The task: find, among 9 crystals of space group Fm-3m, a crystal whose formation energy equals -2.7839 eV/atom to within 0.0200 eV/atom. r2SCAN+D3(BJ)-ATM calculations in the unnamed plane-wave code handle one candidate at a time.

Earlier calculations give the mean nearest-neighbour distance of each candidate, as the following table lists.

```
candidate	mean nearest-neighbour distance (Å)
Ba2TaAlO6	2.14
Sr2ScNbO6	2.16
K2TaNbO6	2.16
Sr2HfSiO6	2.01
Ca2ScTaO6	2.14
Ba2TaBiO6	2.23
NaLaZr2O6	2.23
Sr2NbAlO6	2.08
K2NaAlF6	2.06
```

To choose candidates, we use a trend from earlier results: among crystals of space group Fm-3m, a larger mean nearest-neighbour distance mostly comes with a higher formation energy.

1. The search begins with Sr2NbAlO6 and obtains -3.3395 eV/atom.
2. Since the value is too low, we choose Ba2TaBiO6, with a larger mean nearest-neighbour distance of 2.23 Å, and obtain -2.7923 eV/atom.

This meets the target -2.7839 eV/atom, so this crystal is the one we look for. The search ends after two runs.